For HfTi2VSi4 (Pmm2), the volume per atom depends on the pressure. The aim is to find the setting that gives 14.84 Å³ within a tolerance of 0.04 Å³, and PBEsol calculations in Quantum ESPRESSO are used for this. It is assumed that runs are possible at 0, 2, 4 and 8 GPa and at no other settings.

At 4 GPa, the calculation yields 14.42 Å³.

The next setting is fixed by the observation that pressure lowers the volume per atom. As the present value is too low, the run is made at 0 GPa. It gives 14.83 Å³.

The target of 14.84 Å³ is thus met within the tolerance, and the search is complete after two runs.